### The density of crystals that contain tantalum and a search for a target value

Here the question is which of 13 crystals that contain tantalum has a density of 13.08 g/cm³, within 0.30 g/cm³. To answer it, I calculate the density with vdW-DF-cx in SIESTA, one crystal at a time.

As a guide, here is the known mean atomic mass of each candidate.

```json
[
  {"candidate": "TaCu3S4", "structure": "P-43m", "mean atomic mass (u)": 62.48},
  {"candidate": "Ta2MoO8", "structure": "Cmmm", "mean atomic mass (u)": 53.26},
  {"candidate": "Ca2ScTaO6", "structure": "P4/mmm", "mean atomic mass (u)": 40.21},
  {"candidate": "Hf2TaNbSi4", "structure": "Pmmm", "mean atomic mass (u)": 92.90},
  {"candidate": "TaSiC2", "structure": "P-4m2", "mean atomic mass (u)": 58.26},
  {"candidate": "Ta2Co9W", "structure": "R3m", "mean atomic mass (u)": 89.68},
  {"candidate": "TaMo3S8", "structure": "P-6m2", "mean atomic mass (u)": 60.44},
  {"candidate": "TaWMoP3", "structure": "Cm", "mean atomic mass (u)": 92.28},
  {"candidate": "TaPtSnS6", "structure": "P3m1", "mean atomic mass (u)": 76.34},
  {"candidate": "ZrTa6", "structure": "R-3", "mean atomic mass (u)": 168.13},
  {"candidate": "ZrTaC2", "structure": "P-3m1", "mean atomic mass (u)": 74.05},
  {"candidate": "TaAgS3", "structure": "R3c", "mean atomic mass (u)": 77.00},
  {"candidate": "TaWSi", "structure": "P3m1", "mean atomic mass (u)": 130.96}
]
```

Earlier results on crystals that contain tantalum link a higher mean atomic mass to a higher density in most cases, and I rely on that when picking candidates. I start with ZrTaC2, whose density comes out as 10.35 g/cm³. That is too low, so I turn to a crystal with a higher mean atomic mass: Hf2TaNbSi4, whose mean atomic mass is 92.90 u. It gives 9.37 g/cm³. The result for Hf2TaNbSi4 moved away from the target, against the rule of thumb, so the mean atomic mass is not all that counts. I carry on with the search. To bring the value up, I go to a crystal with a higher mean atomic mass: TaWSi (130.96 u). It gives 13.20 g/cm³. That matches the target of 13.08 g/cm³, and I stop after three runs.